### Finding the biaxial strain in the (0001) plane that sets the Fermi velocity of WN (WC type)

For WN (WC type) we seek the biaxial strain in the (0001) plane that brings its Fermi velocity to 7.530 ×10⁵ m/s, allowing a tolerance of 0.010 ×10⁵ m/s. The calculations are run with LDA in SIESTA 5.4.2. Only the settings -2.25, -1.5, -0.75 and 0 % can be computed. Intermediate values are not available.

We begin at -2.25 % and obtain 7.598 ×10⁵ m/s. The opening run, at an extreme setting, gave too high a value. That leaves settings on a single side. Next is -0.75 %, with a result of 7.435 ×10⁵ m/s. Drawing a straight line through the two most recent results, we expect the target near -1.62 %. We therefore run at -1.5 %, the closest setting to hand, and obtain 7.533 ×10⁵ m/s. This lies within the tolerance, so we are finished after three runs.